### Screening films that contain cobalt by density of states near the Fermi level

This search goes through 10 films that contain cobalt one at a time, calculating the density of states near the Fermi level with LDA in the unnamed plane-wave code, until one reaches 1.04 states/eV per atom within 0.02 states/eV per atom. Earlier calculations give the mean nearest-neighbour distance of each candidate:

| candidate | crystal structure | film | mean nearest-neighbour distance (Å) |
|---|---|---|---|
| Co3Pd2PtO6(100) | C2/m | 12.7 Å | 1.8443 |
| Fe3CoNiPt(11-20) | P3m1 | 4.0 Å | 2.3567 |
| Al2CoNi(110) | P4/mmm | 5.9 Å | 2.3938 |
| CoRe2W(10-10) | – | 9 Å, W at the surface | 2.5773 |
| TiCoNiSi6(100) | I4mm | 5.4 Å | 2.3059 |
| Co2MoB4(001) | Immm | 6.2 Å | 1.9090 |
| Al2CoCu(010) | Cmmm | 14.0 Å | 2.3840 |
| Ti2CoCu(010) | P2_1/m | 9.0 Å | 2.3344 |
| LaCo2Ge(11-20) | R-3m | 8.1 Å | 2.3951 |
| Co2Pt3Ir(11-20) | – | 8 Å, Ir at the surface | 2.5296 |

Going by earlier results for films that contain cobalt, candidates with a larger mean nearest-neighbour distance should mostly have a higher density of states near the Fermi level, so the choice is made on that basis.

For Al2CoCu(010), the first candidate, the density of states near the Fermi level is 0.71 states/eV per atom. Since the value falls short, we chose CoRe2W(10-10), with a larger mean nearest-neighbour distance of 2.5773 Å, and obtained 1.11 states/eV per atom. From the last two runs, a linear estimate points to a mean nearest-neighbour distance of about 2.5435 Å. Co2Pt3Ir(11-20), with 2.5296 Å, is closest among the rest and yields 1.46 states/eV per atom. For Co2Pt3Ir(11-20) the value went the wrong way despite the rule of thumb, which shows that the mean nearest-neighbour distance does not decide everything. We carried on. To lower the result, Al2CoNi(110) is tried, with a smaller mean nearest-neighbour distance of 2.3938 Å. It gives 0.60 states/eV per atom. The last two results, taken on a straight line, point to a mean nearest-neighbour distance near 2.4633 Å. Next is LaCo2Ge(11-20), closest at 2.3951 Å. It gives 1.05 states/eV per atom. This crystal matches the target of 1.04 states/eV per atom, and the search stops.